# Finding the pressure that gives Rb2O (antifluorite) a target change in volume per atom

Using HSE06 in VASP, we looked for the pressure at which the change in volume per atom of Rb2O (antifluorite) equals -6.352 % to within 0.200 %. The settings open to us are 0.5, 1, 1.5 and 2 GPa, and no runs are possible in between.

A first run at 1.5 GPa comes out at -4.926 %.
The value is too high, and one run cannot show which direction helps, so we add a run at 2 GPa, giving -6.288 %.
That is close enough to the target of -6.352 %, and no further runs are needed.